Band gap target across crystals that contain arsenic

This search looks for a crystal among 8 crystals that contain arsenic whose band gap comes to 1.184 eV, to within 0.080 eV. Each is calculated in turn with HISS in the unnamed plane-wave code.

For each candidate, mean nearest-neighbour distance is already known from earlier calculations:

```json
[
  {"candidate": "MoAs (WC type)", "mean nearest-neighbour distance (Å)": 2.520},
  {"candidate": "B2AsP (Cm)", "mean nearest-neighbour distance (Å)": 1.976},
  {"candidate": "Zn3In3AsP2Te3 (Cm)", "mean nearest-neighbour distance (Å)": 2.483},
  {"candidate": "B2AsN (P-4m2)", "mean nearest-neighbour distance (Å)": 1.765},
  {"candidate": "CaCuAs (P6_3/mmc)", "mean nearest-neighbour distance (Å)": 2.654},
  {"candidate": "NbAs (I4_1md)", "mean nearest-neighbour distance (Å)": 2.597},
  {"candidate": "Cd2Ge2As3P (C2)", "mean nearest-neighbour distance (Å)": 2.423},
  {"candidate": "CdSiAs2 (I-42d)", "mean nearest-neighbour distance (Å)": 2.423}
]
```

The choice follows a trend seen before in crystals that contain arsenic. A larger mean nearest-neighbour distance there mostly means a smaller band gap.

1. Starting point NbAs, result 0.000 eV.
2. This lies below the target. A crystal with a smaller mean nearest-neighbour distance is tried next: Cd2Ge2As3P, at 2.423 Å. The result is 1.232 eV.

This crystal meets the target within tolerance. The search stops here.